**Searching among crystals that contain hafnium for a wanted band gap**

I tried to identify which of 12 crystals that contain hafnium has a band gap matching 0.9 eV within 0.1 eV. For this I ran PBE calculations in VASP 6.6.1, one candidate at a time. For the geometry of each crystal I used structures relaxed earlier with PBEsol. The table below lists the mean atomic mass of each candidate, which was already known.

\begin{tabular}{lrr}
\hline
candidate & structure & mean atomic mass (u) \\
\hline
BaSrHfPbO6 & F-43m & 71 \\
HfSnO4 & P2\_1/c & 60 \\
HfTiO4 & P2\_12\_12 & 48 \\
Hf3Si3N8 & P-6 & 52 \\
ZrHfSi2 & Pmmn & 81 \\
Hf2SiSnO8 & Cmm2 & 53 \\
HfSnPb2O6 & Pmm2 & 81 \\
HfSi2 & Cmcm & 78 \\
HfTiO4 & P2/c & 48 \\
HfSn3O8 & Pmmm & 55 \\
CsHfBr3 & P6\_3/mmc & 110 \\
ZrHfSn2Se8 & C2 & 95 \\
\hline
\end{tabular}

For crystals that contain hafnium, earlier results suggest that the band gap is mostly smaller when the mean atomic mass is higher. I used this rule to pick candidates. My first calculation was for CsHfBr3, with a result of 0.0 eV. The value was too low. I therefore picked ZrHfSn2Se8, with a lower mean atomic mass of 95 u, and got 0.9 eV. That meets the target of 0.9 eV within the tolerance, so this is the crystal I wanted, found after two runs.